### Tuning the mean nearest-neighbour distance of TiMoN2 (P-6m2) by biaxial strain in the (0001) plane

Exercise: at which biaxial strain in the (0001) plane does the mean nearest-neighbour distance of TiMoN2 (P-6m2) reach 2.1474 Å, within 0.0010 Å? We answer this with CHGNet 0.3.0 calculations in the chgnet package. Consider only -0.8, 0, +0.8 and +1.6 %, since runs at any other setting are not possible here.

Start with 0 %. The result is 2.1532 Å.

The current result is too high. It is known that stretching a crystal usually moves its atoms apart. The search therefore moves to -0.8 %, which gives 2.1475 Å.

This lies within the tolerance, and the search ends.